**Setting biaxial strain in the (100) plane to reach a chosen minimum direct gap in Na2Si2Se5 (Cmcm)**

For Na2Si2Se5 (Cmcm), the question is which biaxial strain in the (100) plane yields a minimum direct gap of 2.73 eV, within 0.01 eV. The answer is sought through SCAN calculations performed with VASP. The crystal structures had been relaxed beforehand with PBEsol. Only the settings -2.25, -1.5, -0.75 and 0 % are accessible to the calculations.

A first calculation is made at 0 %, with the result 2.99 eV. An extreme setting was used for the first run, and the resulting value exceeded the target. The remaining settings all lie on one side of it. Of these, -1.5 % came next and gave 2.83 eV. On a linear estimate from the last two runs, about -2.44 % is required. The run at -2.25 %, closest to this, gives 2.74 eV. With this result inside the tolerance, the search stops.

For reference, every run from the preceding account is given below in the sequence in which it was made.

```
strain (%)  minimum direct gap (eV)
0                              2.99
-1.5                           2.83
-2.25                          2.74
```